The maximum atomic spin moment of Pd (fcc) was to be brought to 1.59 μB, within 0.02 μB, by choosing the share of Pd replaced by Co. Each run used PBEsol in VASP. Runs were possible only at 25, 50, 75 and 100 %.

A first calculation at 50 % returned 1.86 μB. Since the result was too high and the direction was not yet known, a run at 25 % was added. It returned 2.03 μB. From a straight line through the last two points, the target lay at about 90 %. A run at the nearest available setting, 100 %, returned 1.60 μB. That met the target of 1.59 μB within the tolerance, which closed the search.